The task is to find the biaxial strain in the (001) plane that brings the density of Sr2ZrRuO6 (I4/m) to 5.59 g/cm³, within 0.02 g/cm³. Each run is a calculation with MACE-MPA-0 in MACE. The calculations are limited to the settings 0, +1.2, +2.4 and +3.6 %.

At +2.4 %, the calculation gives 5.53 g/cm³. Physics helps here: stretching a crystal usually lowers its density. The current value is too low. So we move to +1.2 %. Its result is 5.62 g/cm³. We cannot hit 5.59 g/cm³ with any available setting. The two neighbours +1.2 % and +2.4 % bracket it, but both fall outside the tolerance. The closer one is +1.2 %, which gives 5.62 g/cm³. By linear interpolation, the target corresponds to about +1.6 %.